Which of 12 crystals that contain silicon has a maximum zone-centre phonon frequency without LO shift of 1187 cm⁻¹, within 30 cm⁻¹? To find out, the maximum zone-centre phonon frequency without LO shift is calculated with MACE-MPA-0 in MACE for one candidate at a time.

We begin from the volume per atom of the candidates, taken from earlier calculations and given in the table that follows.

```
candidate   structure  volume per atom (Å³)
SiCO4          C222_1                  10.6
SiGe6O8         F-43m                  16.0
RuSi            P2_13                  13.2
VCoNiSi6         I4mm                  13.9
ZrNi2PtSi4         Pm                  14.7
Au4SiGeSb4       Amm2                  24.3
Si3Ge          Pmn2_1                  21.1
Nb4WSi         P4/mcc                  17.4
Si3CO8             C2                  12.3
Pd3PtSiGe3         Pm                  16.1
WMo2Si5Ge          Cm                  13.8
CoNiIrSi6        P3m1                  14.0
```

For crystals that contain silicon, earlier results indicate that the maximum zone-centre phonon frequency without LO shift is mostly lower where the volume per atom is larger. The choice of candidates follows this trend.

1. Our first calculation is for ZrNi2PtSi4, and the result is 388 cm⁻¹.
2. This is too low, so the next candidate should have a smaller volume per atom. We take SiCO4, with a volume per atom of 10.6 Å³, and obtain 1184 cm⁻¹.

The result agrees with the target within the tolerance, so the search ends with this crystal.